In this exercise, we look for the strain along [001] under uniaxial stress at which CdTe (zinc blende) has a uniaxial stress of 0.514 GPa, to within 0.080 GPa. The calculations use PBE in VASP. You can only run the calculation at the following settings: -3, -1.5, +1.5 and +3 %.

The calculation at −3 % comes out at −0.637 GPa. We move to −1.5 %, since the value so far is too low and more stretching needs more tensile stress. This run gives −0.330 GPa. A linear estimate based on the last two runs points to about +2.6 %. We take the nearest available setting, +3 %, which gives 0.734 GPa. Drawing a straight line through the last two results, we expect the target at about +2.1 %. We run at the closest available setting, +1.5 %, and get 0.356 GPa. So +1.5 % and +3 % bracket the target of 0.514 GPa, yet neither result is close enough. The nearer one is +1.5 %, giving 0.356 GPa. If we draw a straight line between the two results, it reaches the target at roughly +2.1 %.